## The work function of films with (11-20) faces that contain gallium: a search for a wanted value

The task is to find, among 14 films with (11-20) faces that contain gallium, a crystal with a work function of 3.815 eV, within 0.050 eV. We calculate the work function for one candidate after another, with PBE in VASP. The table below summarizes the mean nearest-neighbour distance of each candidate, taken from earlier calculations.

```
candidate        crystal structure                    film  mean nearest-neighbour distance (Å)
AlGaBiAs(11-20)                R3m                   6.5 Å                                2.560
DyGa2(11-20)                P6/mmm                   4.3 Å                                2.745
GaAuAsP(11-20)                 R3m                   3.9 Å                                2.354
Sc4GaIn(11-20)               P-6m2                   9.9 Å                                2.921
Al2GaAg3(11-20)                  –  9 Å, Ga at the surface                                2.730
HfGa(11-20)                WC type                   7.8 Å                                2.843
GaIr2Pb(11-20)               P-6m2                   5.9 Å                                2.584
GaInTe2(11-20)                R-3m                   6.4 Å                                2.847
Ga2CO(11-20)                  P3m1                  10.0 Å                                1.947
YGa2(11-20)                 P6/mmm                  12.7 Å                                2.713
CaGa2Sb2(11-20)               R-3m                   6.5 Å                                2.703
GaInN2(11-20)                 R-3m                   6.3 Å                                2.025
GaSe(11-20)              NiAs type                   5.8 Å                                2.714
AlGaBiSb(11-20)                R3m                   6.7 Å                                2.719
```

In earlier results for films with (11-20) faces that contain gallium, crystals whose mean nearest-neighbour distance is larger mostly have a work function that is smaller. This gives us a reasonable order in which to try the candidates.

We begin with HfGa(11-20), which gives 3.178 eV. Since the value is too low, the next candidate should have a smaller mean nearest-neighbour distance. We take AlGaBiAs(11-20), with 2.560 Å, which gives 4.574 eV. The last two results give a linear estimate. The target should lie at a mean nearest-neighbour distance of about 2.714 Å. Among those left, GaSe(11-20) is closest at 2.714 Å. It yields 5.038 eV. With GaSe(11-20), the value moved away from the target rather than towards it. The mean nearest-neighbour distance alone does not settle the question, so the search continues. Since the value is too high, the next candidate should have a larger mean nearest-neighbour distance. We take DyGa2(11-20), with 2.745 Å, which gives 3.832 eV. The value for DyGa2(11-20), 3.832 eV, lies within the tolerance, and we stop after four runs.